Our goal is a band gap of 0.65 eV, within 0.10 eV, among 11 crystals of space group C2/m that contain oxygen. We run r2SCAN+D3(BJ) in VASP 6.6.1 on one candidate at a time. The table below lists the mean nearest-neighbour distance of each candidate, taken from earlier calculations.

```
candidate   mean nearest-neighbour distance (Å)
Cs2AgAuO2                                2.3493
HfMo2O8                                  1.7872
GeSnO3                                   1.9264
ZrHfMo4O16                               1.7889
Al2O3                                    1.7803
MnH4Cl2O2                                1.3721
MgCdH4O4                                 1.2079
ZrMo2O8                                  1.7901
Sb2S2O                                   2.2847
In2Ge2O7                                 1.8269
Sb2AsO2                                  2.0937
```

For crystals of space group C2/m that contain oxygen, earlier results suggest that the mean nearest-neighbour distance and the band gap move in opposite directions: a larger mean nearest-neighbour distance mostly means a smaller band gap. The choice of candidate follows this rule. First we calculate MnH4Cl2O2 and get 2.95 eV. To bring the result down, we choose Sb2AsO2, whose mean nearest-neighbour distance of 2.0937 Å is larger. Its result is 0.43 eV. The last two results give a linear estimate of about 2.0307 Å for the mean nearest-neighbour distance. Of the crystals still left, GeSnO3 is closest at 1.9264 Å. Its result is 0.84 eV. After three runs, the search ends without a match. Going by the results so far and the rule we used to choose candidates, the crystal we want should have a mean nearest-neighbour distance between 1.9264 Å and 2.0937 Å, but none of the untried candidates falls in that range. The closest result was the one for GeSnO3, at 0.84 eV.